### Screening crystals that contain indium for a chosen maximum zone-centre phonon frequency without LO shift

We seek a crystal among 14 crystals that contain indium with a maximum zone-centre phonon frequency without LO shift of 1256.6 cm⁻¹, within 20.0 cm⁻¹. The maximum zone-centre phonon frequency without LO shift is computed for one candidate at a time. The calculations use PET-MAD-S 1.6 in UPET. Each candidate's mean nearest-neighbour distance was calculated before. The values are listed here.

```
candidate   structure  mean nearest-neighbour distance (Å)
InAg2Sb         P-6m2                                 2.83
Y2In3N5          Immm                                 2.34
GaInP2           P3m1                                 2.41
Al2GaInSb4       P3m1                                 2.69
GaIn2Sb2N        P3m1                                 2.42
GaIn3Sb3As       Pmm2                                 2.71
InWAs3           R-3c                                 2.54
InAg2Au        P4/mmm                                 2.92
LiInC12        P6/mmm                                 1.64
Al5In3P8         P3m1                                 2.41
Sc3InN4        P4/mmm                                 2.23
In3AsPN          P3m1                                 2.37
In3SbAsP           Cm                                 2.62
In2Ag9Au         Cmmm                                 2.93
```

Earlier results for crystals that contain indium show a pattern. Those with a larger mean nearest-neighbour distance mostly have a lower maximum zone-centre phonon frequency without LO shift. This guides the choice.

The first candidate is GaInP2. Its maximum zone-centre phonon frequency without LO shift comes out as 352.4 cm⁻¹.

Too low. The next candidate needs a smaller mean nearest-neighbour distance. We take LiInC12, at 1.64 Å. The result is 1261.8 cm⁻¹.

This matches the target of 1256.6 cm⁻¹. The crystal sought is found after two runs.